Search over pressure for a target lattice parameter a of Sc2Ni2SnTe (R3m)

The aim was to find the pressure that brings the lattice parameter a of Sc2Ni2SnTe (R3m) to 4.260 Å, within 0.006 Å. I calculated it with PET-OMat-S in UPET. My runs can be set up at 0, 3, 6 and 9 GPa and nowhere else.

At 9 GPa, the first run gives 4.226 Å. The current value is too low. From physics, pressure usually shortens the lattice parameters. The next setting is therefore 3 GPa, and there the value is 4.297 Å.

Drawing a straight line through the last two points puts the target at about 6.1 GPa. At 6 GPa, the closest available setting, the result is 4.261 Å. With this result the search is finished, after three runs in total.